This search determines the biaxial strain in the (001) plane that brings the minimum direct gap of ScPO4 (I4_1/amd) to 4.577 eV, within 0.010 eV. Calculations use WC and are performed in ABINIT. Structural relaxation was performed separately, with PBE. Runs are available only at the following settings: -1, 0, +1 and +2 %.

First run: setting 0 %, result 4.749 eV. Result too high. To establish the direction, the next run is at +2 %: 4.578 eV. The search is terminated: the tolerance is satisfied after two runs.